Determination of the pressure that sets the volume per atom of ZnSO4 (F-43m)

The aim is to find the pressure at which ZnSO4 (F-43m) has a volume per atom of 18.9 Å³, within 0.1 Å³. The volume per atom is calculated with PBE in VASP 6.6.1. The settings at which a run can be performed are 0, 1.5, 3, 4.5 and 6 GPa, and no intermediate values are available.

A first calculation at 3 GPa gives 19.5 Å³. So far the result is too high. It is known that pressure lowers the volume per atom. The next setting is therefore 6 GPa, and it yields 18.9 Å³. The result matches 18.9 Å³ within the tolerance. The search ends here.